# Band gap of MgWN2 (P6_3/mmc) as a function of share of Mg replaced by Zn

For MgWN2 (P6_3/mmc), the share of Mg replaced by Zn is varied until the band gap is within 0.04 eV of 0.71 eV. All runs use r2SCAN in VASP. No runs are provided outside the set 0, 25, 50, 75 and 100 %.

Starting value: 0.60 eV at 75 %. The result is too low. A second point at 25 % is needed to establish the direction. It gives 0.90 eV. A linear estimate based on the last two runs gives 57 %. The closest available setting is 50 %. It yields 0.73 eV. That lies within the tolerance, so no further runs are made.